Target: a maximum zone-centre phonon frequency without LO shift of 184.9 cm⁻¹ for NbAu2 (P6/mmm), within 1.0 cm⁻¹. Setting: pressure. Method: PET-OMAD-S in UPET 0.3.1. The available settings are limited to 0, 4, 8 and 12 GPa.

At 0 GPa, the first result is 177.1 cm⁻¹. Run one used an extreme setting, and its value was too low. That leaves settings on one side only, and 8 GPa comes next, giving 192.0 cm⁻¹. By a linear estimate from the last two points, the target sits at about 4.2 GPa. The run at 4 GPa, the closest available, gives 184.7 cm⁻¹. That falls within tolerance, which finishes the search in three runs.